Transverse strain of Ba2ZrTiO6 (P4/mmm) as a function of strain along [110] under uniaxial stress

The aim is to find the strain along [110] under uniaxial stress for which Ba2ZrTiO6 (P4/mmm) has a transverse strain of -0.441 %, with a tolerance of 0.050 %. Each run is a calculation with PBE in VASP 6.6.1. Results can be looked up for the settings -2, -1, +1 and +2 %, but not for any intermediate setting.

A first calculation at -2 % yields 0.491 %. At this point the result is too high. It is known that a crystal that is stretched in one direction usually shrinks across it. The search therefore continues with +1 %, and the value becomes -0.230 %. A linear estimate from the last two runs puts the target near +1.9 %. We use the closest available setting, +2 %, and get -0.448 %. This meets the target within the tolerance. In total the search took three runs.

For reference, all of these runs are collected in the following table, in the order they were carried out.

```
strain (%)	transverse strain (%)
-2	0.491
1	-0.230
2	-0.448
```